Which of 14 crystals of two elements has a maximum zone-centre phonon frequency without LO shift of 104.36 cm⁻¹, within 9.00 cm⁻¹? The maximum zone-centre phonon frequency without LO shift is calculated for one candidate at a time with HSE06 in the unnamed code.

Below, each candidate appears with its known mean atomic mass.

| candidate | structure | mean atomic mass (u) |
|---|---|---|
| Cu2O | Pn-3m | 48 |
| Al2Co | antifluorite | 38 |
| Au3Pt | Cu3Au type | 196 |
| AlSb | Cmcm | 74 |
| Ca2C | antifluorite | 31 |
| WMo | CsCl type | 140 |
| GaBi | rock salt | 139 |
| RhSn2 | fluorite | 113 |
| GaSb | rock salt | 96 |
| Ag2O | antifluorite | 77 |
| NiSn | NiAs type | 89 |
| GaP | rock salt | 50 |
| GaN | rock salt | 42 |
| InAg5 | P-62m | 109 |

Earlier results for crystals of two elements show that those with a higher mean atomic mass mostly have a lower maximum zone-centre phonon frequency without LO shift. This guides the choice of candidates.

The search begins with Al2Co, which gives 333.92 cm⁻¹.

The next candidate, InAg5, has a higher mean atomic mass (109 u), as the last result was too high. It gives 152.80 cm⁻¹.

From a linear estimate through the last two results, the target lies near a mean atomic mass of 128 u. The closest remaining candidate is GaBi, at 139 u, which gives 108.07 cm⁻¹.

Since the result falls within the tolerance of the target, this crystal is the answer and the search ends.